To find the shear strain between [001] and [100] at which the mean nearest-neighbour distance of NbW2Mo (Imm2) comes to 2.7127 Å (within 0.0030 Å), I did a series of PBE calculations with VASP. Keep in mind that the calculations can only be done at 0, +1.8, +3.6 and +5.4 %.

The run at 0 % came first, with 2.7609 Å.

After the first result came back too high at an end of the range, the search could only go one way. +3.6 % was next in line and returned 2.7147 Å.

Since that falls inside the tolerance, no further runs were needed. In total it took two runs.